Using rev-vdW-DF2 in VASP 6.6.1, I searched for the pressure at which the calculated density of Sc2Ge2Te5 (P-3m1) equals 5.76 g/cm³ to within 0.05 g/cm³. Calculations can be carried out only at the following settings: 0, 2, 4, 6 and 8 GPa.

The initial calculation at 8 GPa resulted in 6.52 g/cm³. It is known that pressure raises the density. As my value so far was too high, I moved to 4 GPa, where the calculation gave 6.14 g/cm³. A straight line through the last two runs reaches the target at about 0.0 GPa. The nearest available setting is 0 GPa, which gave 5.65 g/cm³. With the target enclosed by the runs at 0 GPa and 4 GPa, the next calculation used 2 GPa and yielded 5.92 g/cm³. No available setting reached the target. The neighbouring settings 0 GPa and 2 GPa gave results on either side of 5.76 g/cm³, but neither fell within the tolerance. The closer of the two was 0 GPa, with 5.65 g/cm³, and a linear interpolation between them places the target at about 0.8 GPa.